Which strain along [010] under uniaxial stress gives Al5Cu4Ag (C2/m) a volume per atom of 14.97 Å³, to within 0.01 Å³? Calculations with PBE in VASP are used to find out. Consider only 0, +1.2, +2.4 and +3.6 %, since runs at any other setting are not possible here.

We begin at +3.6 % and obtain 15.12 Å³. With the value too high, the next setting is chosen on the side indicated by the fact that stretching a crystal usually gives it more volume. This is +2.4 %, and the result is 15.04 Å³.

A linear estimate based on the last two runs gives about +1.4 %. At +1.2 %, the nearest available setting, the result is 14.97 Å³. The result is within the tolerance of the target value, so no further run is needed. The search took three runs.